# Which of the crystals that contain tungsten has the wanted effective hole mass

Among 8 crystals that contain tungsten, we look for an effective hole mass of 0.693 mₑ within 0.020 mₑ. Candidates are run one after another, with PBE+D3(BJ) in VASP.

For each candidate, the minimum direct gap is known from earlier calculations:

| candidate | structure | minimum direct gap (eV) |
|---|---|---|
| W4TeSe7 | Cm | 1.1 |
| W3MoTe3Se4S | Pm | 0.8 |
| WMoTeSe3 | Pmn2_1 | 0.9 |
| W2Se3S | P2_1/m | 1.1 |
| WMo2Se4S2 | Cm | 1.2 |
| WMoSe4 | Pmma | 1.1 |
| W2TeS3 | P-3m1 | 1.4 |
| WSeS | R3m | 1.8 |

For crystals that contain tungsten, those with a larger minimum direct gap mostly have a smaller effective hole mass. We use this to choose the next candidate.

The search begins with WMo2Se4S2. The result is 0.829 mₑ.

This is too high, so we pick a crystal with a larger minimum direct gap: W2TeS3, at 1.4 eV. It gives 0.699 mₑ.

That matches 0.693 mₑ. The search ends after two runs.